It was to be found which of 10 crystals of two elements reaches a density of states near the Fermi level of 0.13 states/eV per atom, within 0.03 states/eV per atom. For this, the candidates were calculated one at a time with BLYP, using VASP 6.6.1. For each candidate, the mean atomic mass, which was known beforehand, is given in the following table.

```json
[
  {"candidate": "LaB6", "structure": "Pm-3m", "mean atomic mass (u)": 29.1},
  {"candidate": "Al3Ni", "structure": "I4/mmm", "mean atomic mass (u)": 34.9},
  {"candidate": "TaMo5", "structure": "P4/mmm", "mean atomic mass (u)": 110.1},
  {"candidate": "Al4Cu", "structure": "R-3m", "mean atomic mass (u)": 34.3},
  {"candidate": "TaB2", "structure": "P6/mmm", "mean atomic mass (u)": 67.5},
  {"candidate": "Nb2Ru", "structure": "I4/mmm", "mean atomic mass (u)": 95.6},
  {"candidate": "YSe", "structure": "zinc blende", "mean atomic mass (u)": 83.9},
  {"candidate": "AlRu", "structure": "CsCl type", "mean atomic mass (u)": 64.0},
  {"candidate": "LuB6", "structure": "Pm-3m", "mean atomic mass (u)": 34.3},
  {"candidate": "HfAl3", "structure": "I4/mmm", "mean atomic mass (u)": 64.9}
]
```

For crystals of two elements, a higher mean atomic mass has been found in earlier results to go mostly with a higher density of states near the Fermi level. The choice was guided by this.

The first calculation was done for AlRu and gave a density of states near the Fermi level of 0.84 states/eV per atom. To bring the result down, LaB6 was taken next, as its mean atomic mass of 29.1 u is lower. It gave 0.15 states/eV per atom. The tolerance is met, so this is the crystal that was being looked for.